# Finding the share of Au replaced by Ag that gives Au (fcc) a target lattice parameter a

This search looks for the share of Au replaced by Ag at which Au (fcc) reaches a lattice parameter a of 4.1456 Å, within 0.0010 Å. I ran the calculations with PET-MAD-S 1.6 in UPET 0.3.1. Only the settings 0, 25, 50, 75 and 100 % are open to me for calculations.

The first run, at 50 %, gave 4.1300 Å. The value is below the target. To find the direction, I tried 25 %, which gave 4.1359 Å.

The direction was right, the step too small. At 0 % I obtained 4.1461 Å. The result lies within the tolerance of the target, so no further runs are needed.